**Locating the biaxial strain in the (001) plane that yields a desired volume per atom for LaTaO4 (Cmc2_1)**

Using VASP with PBE, we search for the biaxial strain in the (001) plane that brings the volume per atom of LaTaO4 (Cmc2_1) to 13.72 Å³ within 0.02 Å³. No setting other than -3.6, -2.4, -1.2 and 0 % can be sampled.

At 0 %, the initial calculation yields 14.06 Å³.

-1.2 % is chosen next because the value is too high and stretching a crystal usually gives it more volume. This run gives 13.88 Å³.

From a straight line through the last two runs, the target lies near -2.3 %. Running at the nearest setting, -2.4 %, yields 13.73 Å³.

The result is close enough to the target of 13.72 Å³, so no further runs are needed.